On the pressure required for a target density in Sr2MgReO6 (Fm-3m)

This section determines the pressure at which the density of Sr2MgReO6 (Fm-3m) reaches 7.057 g/cm³, within 0.040 g/cm³. The answer is obtained from PET-OMat-S calculations in UPET. The available runs are restricted to the settings 0, 5, 10 and 20 GPa.

The initial run is made at 0 GPa and gives 6.308 g/cm³. The last value was too low. Because pressure raises the density, the search continued at 10 GPa, where the value is 6.731 g/cm³. A straight line through the last two runs reaches the target at about 17.7 GPa. The nearest available setting is 20 GPa, which gives 7.077 g/cm³. With this result the target of 7.057 g/cm³ is met within the tolerance, and the search ends.

The following table summarises every run in the order in which it was carried out.

```json
[
  {"pressure (GPa)": 0, "density (g/cm³)": 6.308},
  {"pressure (GPa)": 10, "density (g/cm³)": 6.731},
  {"pressure (GPa)": 20, "density (g/cm³)": 7.077}
]
```